# InBrO (Pmmn): finding the strain along [010] under uniaxial stress that gives the wanted density

The task: find the strain along [010] under uniaxial stress at which InBrO (Pmmn) has a density of 5.25 g/cm³, within 0.01 g/cm³. We use vdW-DF-cx in SIESTA 5.4.2 for each run. Keep the available settings in mind. They are 0, +1.5, +3 and +4.5 %, and nothing in between.

We start at 0 %. The result is 5.28 g/cm³. With the value too high, we look to what we know: stretching a crystal usually lowers its density. This points to +3 %, which gives 5.22 g/cm³.

Using a straight line through the last two runs, we expect the target near +1.5 %. The closest setting is +1.5 %, and it gives 5.25 g/cm³. The search ends here, after three runs, since this result meets the target within the tolerance.